This search uses PBE+D3(BJ) in CP2K to find the pressure at which ZnSe3N (C2/m) reaches a mean nearest-neighbour distance of 2.0329 Å within 0.0009 Å. The calculations can only be run at the following settings: 0, 1.5, 3 and 4.5 GPa.

We begin at 4.5 GPa and obtain 2.0277 Å. The result so far is too low. Since pressure usually brings the atoms closer together, the next setting should lie on the side that corrects this, so we ran 3 GPa, which gave 2.0330 Å. This result meets the target within the tolerance, so we stopped the search at this point.